### Young's modulus across crystals with the antifluorite structure

I used MACE-MPA-0 in MACE to find which of 15 crystals with the antifluorite structure reaches a Young's modulus of 115.33 GPa. The tolerance was 9.00 GPa, and each run covered one candidate. I looked up the mean nearest-neighbour distance for each candidate in earlier calculations. The table below lists them.

| candidate | mean nearest-neighbour distance (Å) |
|---|---|
| Al2Cu | 2.506 |
| Ni2Si | 2.309 |
| Ga2Pt | 2.602 |
| In2Au | 2.899 |
| Rh2Bi | 2.683 |
| Mg2Sn | 2.933 |
| Ti2Pt | 2.646 |
| Al2Ir | 2.550 |
| Al2Ni | 2.456 |
| Rh2Sb | 2.609 |
| Li2O | 2.019 |
| Rh2P | 2.391 |
| Co2P | 2.228 |
| Ir2P | 2.403 |
| Li2Te | 2.821 |

I went by a trend seen in earlier results for crystals with the antifluorite structure. Those with a larger mean nearest-neighbour distance mostly have a lower Young's modulus.

1. The first candidate is Ga2Pt. Its Young's modulus comes out as 47.01 GPa.
2. That is too low. So the next candidate has a smaller mean nearest-neighbour distance: Ir2P, at 2.403 Å. It gives 311.39 GPa.
3. The linear estimate from the last two results points to a mean nearest-neighbour distance near 2.551 Å. The closest remaining candidate is Al2Ir, with 2.550 Å. Its result is 119.72 GPa.

That matches the target of 115.33 GPa. The search ends with this crystal, after three runs.